**Searching crystals of space group C2/m for a given minimum direct gap**

One of 9 crystals of space group C2/m is to be found whose minimum direct gap is 0.691 eV, to within 0.020 eV. LDA calculations in Quantum ESPRESSO treat one candidate at a time. All calculations use structures relaxed earlier with PBE+D3(BJ). Each candidate's mean atomic mass, known in advance, is given below.

```
candidate  mean atomic mass (u)
ZrHf2S6                      71
AsPTe3                       98
AsPS3                        40
B2PN                         17
MgZnS10                      34
Sn3Se4S2                     82
MgCdS10                      38
AsPSe3                       69
As2Se3                       77
```

Guide: among crystals of space group C2/m, earlier results link a higher mean atomic mass with a smaller minimum direct gap in most cases.

1. First candidate: MgCdS10, with 0.733 eV.
2. The result is above the target. A higher mean atomic mass is needed, so AsPS3 (40 u) comes next and gives 0.698 eV.

AsPS3 gives 0.698 eV and meets the target. In all, two runs were needed.